Among 9 films that contain zinc, we look for a work function of 4.25 eV within 0.05 eV. Candidates are run one after another with r2SCAN in VASP 6.6.1.

Below, each candidate is listed with its mean nearest-neighbour distance from earlier calculations.

\begin{tabular}{lrrr}
\hline
candidate & crystal structure & film & mean nearest-neighbour distance (Å) \\
\hline
ZnCuTe2(11-20) & P3m1 & 4.1 Å & 2.478 \\
MgZnO2(010) & Cmmm & 7.8 Å & 1.895 \\
Zn2C(001) & P4\_2/mnm & 8.2 Å & 1.964 \\
LiZn3(0001) & P6\_3/mmc & 6.4 Å & 2.703 \\
ZnGeN2(10-10) & R-3m & 4.3 Å & 1.929 \\
MgZn2CdO4(010) & Amm2 & 4.0 Å & 1.940 \\
ZnO(110) & rock salt & 4.5 Å & 2.086 \\
ScZn(110) & CsCl type & 11.7 Å & 2.859 \\
ZnAg3(0001) & P6\_3/mmc & 11.6 Å & 2.834 \\
\hline
\end{tabular}

Among films that contain zinc, a larger mean nearest-neighbour distance has mostly gone with a smaller work function in earlier results, and the search uses this as a guide.

The first candidate is Zn2C(001), with a work function of 4.56 eV. With the result too high, we turn to ZnO(110), which has a larger mean nearest-neighbour distance (2.086 Å). Result: 4.91 eV. Contrary to the rule of thumb, ZnO(110) moved further from the target. Mean nearest-neighbour distance alone does not decide the outcome, and we carry on. With the result too high, we turn to LiZn3(0001), which has a larger mean nearest-neighbour distance (2.703 Å). Result: 4.27 eV. This crystal is the one sought, so the search ends after three runs.